**Poisson's ratio of SrCl2 (fluorite) as a function of share of Sr replaced by Ba**

The aim is to find the share of Sr replaced by Ba at which the Poisson's ratio of SrCl2 (fluorite) reaches 0.3539, within 0.0010. This is determined with PET-OMAD-S calculations in UPET. Runs are available at 0, 25, 50, 75 and 100 % and at no intermediate or further settings.

Starting at 75 %, the calculated value is 0.3578. This is too high. Since one run does not show which direction to go, a second run is made at 100 %. It gives 0.3739. The last step went in the wrong direction, so the next run is at 25 %, on the other side. It gives 0.3364. A linear estimate based on the last two runs gives 60 %. This is rounded to the nearest available setting, 50 %, which gives 0.3512. The results for the neighbouring settings 50 % and 75 % enclose 0.3539, but both miss it by more than the tolerance. The search therefore finds no suitable setting. The closest value is 0.3512 for 50 %, and a straight line between the two results gives about 60 %.